At which share of In replaced by Ga does the mean nearest-neighbour distance of In3Se2S (single layer) reach 2.4665 Å, within 0.0090 Å? Calculations with PBEsol in GPAW answer this. The settings available for runs are 0, 33.3, 50, 83.3 and 100 %, and no others.

At 0 %, the first run yields 2.5756 Å. The first run at an extreme setting gave a value that was too high. This leaves settings on one side only. We therefore try 33.3 %. The result is 2.4925 Å. A linear estimate from the last two runs points to about 44 %. We run at 50 %, the closest setting available. The result is 2.4669 Å. This falls within the tolerance of the target value, 2.4665 Å. The search ends after three runs.